Which of 10 crystals that contain sulfur has an effective hole mass of 0.59 mₑ, within 0.02 mₑ? To answer this, the effective hole mass is calculated for one candidate at a time with RPBE in GPAW 26.7.0. All crystal structures were relaxed beforehand with PBEsol. Earlier calculations provide the band gap of every candidate, as listed in the following table.

```
candidate       structure  band gap (eV)
BeS           zinc blende          4.057
MgPb2SeS2           P-3m1          0.413
LaPS4                 I-4          1.554
FeSeS                P2/m          0.502
Au6SbAsS6              R3          1.287
In2SeS             Pmn2_1          0.650
InPS4                 I-4          2.475
Zn4TeS3              P3m1          0.469
YPS4                  I-4          1.556
Mg2Pb4TeSe4S         Amm2          0.692
```

The choice is guided by earlier results for crystals that contain sulfur: within that group, those with a larger band gap mostly show a larger effective hole mass.

For Mg2Pb4TeSe4S, the first candidate, the effective hole mass comes out at 0.19 mₑ. The result is below the target, which points to a crystal with a larger band gap. YPS4, whose band gap is 1.556 eV, gives 0.60 mₑ. Being within the tolerance, this crystal satisfies the search, and no further candidates are examined.